The task is to find the share of Ca replaced by Sr at which CaCdBr4 (single layer) has a lattice parameter a of 4.1728 Å. A deviation of 0.0070 Å is allowed. Each run uses PBE in GPAW 26.7.0. Only a fixed set of settings is available. These are 0, 25, 50, 75 and 100 %.

We begin with 25 %. This gives 4.2058 Å. The result is above the target. We do not yet know the direction. A second run at 50 % gives 4.2468 Å. A straight line through the last two runs reaches the target at about 5 %. The nearest available setting is 0 %. It gives 4.1690 Å. The value lies within the tolerance. We stop after three runs.